## Determination of the biaxial strain in the (001) plane that yields a prescribed band gap in InAgAsCl (I2_12_12_1)

At which biaxial strain in the (001) plane does the band gap of InAgAsCl (I2_12_12_1) come to 0.942 eV, within 0.006 eV? This is determined below with HSE06@PBE in GPAW. Prior to these calculations, the structures were relaxed with PBE. The settings considered here are restricted to -1, 0, +1 and +2 %.

Starting at +1 %, the calculation gives 0.914 eV. This value is too low, and a single run does not show in which direction to proceed, so a second run is made at +2 %. It gives 0.943 eV. The target is thus reached within the tolerance, and the search was completed after two runs. Exactly 0.942 eV is estimated, by interpolation between the runs, to lie at about +1.97 %.